# Searching films that contain silicon for a target ionisation energy

This search goes through 12 films that contain silicon one at a time, calculating the ionisation energy with HSE06@PBE in GPAW, until one reaches 8.56 eV within 0.10 eV. Relaxation of the structures had been done with PBEsol ahead of these runs. Earlier calculations give the band gap of each candidate:

```
candidate	crystal structure	film	band gap (eV)
Si3Sn(11-20)	R3m	8.1 Å, H-capped	1.757
Si3N4(0001)	P6_3/m	7.3 Å	3.346
ZrSiC2(11-20)	P6_3mc	5.0 Å	0.822
Si3Ge(11-20)	R3m	5.8 Å, H-capped	2.139
SiC(110)	zinc blende	9.3 Å, H-capped	2.982
ZnSiS3(010)	Cc	16.7 Å	2.752
SiGeO4(001)	P2_1/c	7.0 Å	4.832
LiSiNO(100)	Pca2_1	7.8 Å	5.012
ZnSiO3(100)	C2/m	17.6 Å	3.328
Si5Sn(100)	I-4m2	4.0 Å, H-capped	2.235
SiGe(11-20)	P3m1	7.8 Å, H-capped	1.832
SnSiO4(100)	P-42_1m	6.7 Å	3.653
```

For films that contain silicon, earlier results show that a larger band gap mostly goes with a higher ionisation energy. The choice of candidate follows this. The first candidate is Si3Ge(11-20), with an ionisation energy of 5.16 eV. The result is below the target, so we moved to SiGeO4(001), whose band gap is larger at 4.832 eV. It gives 8.52 eV. This meets the target of 8.56 eV, so it is the crystal in question.